Finding the right band gap among crystals that contain calcium

We search 15 crystals that contain calcium for a band gap of 2.09 eV, within 0.20 eV, calculating one candidate after another with LAK as implemented in VASP. Each candidate's formation energy has been calculated before, and the values are gathered here.

```
candidate	formation energy (eV/atom)
CaHf2PbO6 (Pmm2)	-3.30
CaAl2 (cubic Laves)	-0.34
K2CaIN (P4/mmm)	-0.68
CaCu2Ge2 (I4/mmm)	-0.33
CaZnO2 (P3m1)	-2.35
BaCaTi2O6 (Cmcm)	-3.42
KCaCl3 (cubic perovskite)	-2.57
Ca2GaSb (Amm2)	-0.70
CaPbPBr (Pmm2)	-1.02
CaSnB2O6 (R-3)	-2.71
Ca3SeO2 (P-3m1)	-2.71
Ca2ZrTiO6 (Fm-3m)	-3.43
Ca3PbO (Pm-3m)	-1.68
CaPbO3 (I4/mcm)	-1.88
SrCaTi2O6 (Cmcm)	-3.49
```

Among crystals that contain calcium, earlier results indicate that the formation energy and the band gap tend to move in opposite directions. This is used to guide the choice.

The first candidate is Ca2ZrTiO6, with a band gap of 3.10 eV.

Since the result is above the target, the next candidate should have a higher formation energy. We pick Ca3SeO2 (−2.71 eV/atom), which gives 2.00 eV.

That settles it: this is the crystal the search set out to find.